Runs with r2SCAN in VASP determine at which biaxial strain in the (11-20) plane the effective hole mass of GaInN2 (P3m1) comes to 0.270 mₑ, within 0.003 mₑ. The available settings are limited to -3, -1.5, 0 and +1.5 %.

The first run, at -1.5 %, gives 0.263 mₑ. This lies below the target. To find the direction, a second run is made at 0 %, which gives 0.241 mₑ. The result moved away from the target, so the next run is at -3 %, on the other side, giving 0.278 mₑ. No available setting reaches the target of 0.270 mₑ within tolerance. The results for the neighbouring settings -3 % and -1.5 % bracket it, but neither is close enough. The closest is -1.5 %, with 0.263 mₑ, and a straight line between the two results reaches the target at about -2.2 %.

The table lists every run above in the order carried out.

```
strain (%)  hole mass (mₑ)
-1.5                 0.263
0                    0.241
-3                   0.278
```